**Target surface energy among films with (100) faces**

This search goes through 12 films with (100) faces to find a surface energy of 0.600 J/m² within 0.040 J/m². The calculations use r2SCAN in VASP, one candidate at a time. Previous calculations give the mean nearest-neighbour distance of all candidates. They are shown in the following table.

| candidate | crystal structure | film | mean nearest-neighbour distance (Å) |
|---|---|---|---|
| HfSnO4(100) | C2/m | 5.3 Å | 2.0397 |
| AlGa2Sb3(100) | I-4m2 | 6.6 Å | 2.6569 |
| GaIn2SbAs2(100) | Imm2 | 8.6 Å | 2.5480 |
| K5Br2Cl3(100) | C2/m | 19.9 Å | 3.1100 |
| In3As2N(100) | I-4m2 | 4.1 Å | 2.3445 |
| CoNiPdSi6(100) | Imm2 | 7.7 Å | 2.3282 |
| TlS(100) | I4/mcm | 3.8 Å | 2.7286 |
| HfTiO4(100) | Pmma | 5.8 Å | 1.9079 |
| TaAsP(100) | C2/m | 4.0 Å | 2.5081 |
| ZrTi2N3(100) | C2/m | 6.5 Å | 2.0969 |
| Ga5As3P2(100) | Imm2 | 7.9 Å | 2.3660 |
| SiO2(100) | P4_12_12 | 10.1 Å | 1.5752 |

Earlier results for films with (100) faces show that those with a larger mean nearest-neighbour distance mostly have a lower surface energy. This guides the choice among the candidates.

Candidate 1 is SiO2(100). Its surface energy is 2.217 J/m². Too high a result calls for a larger mean nearest-neighbour distance. The candidate AlGa2Sb3(100), at 2.6569 Å, gives 0.614 J/m². The result agrees with the target of 0.600 J/m² within the tolerance. This crystal is the one looked for.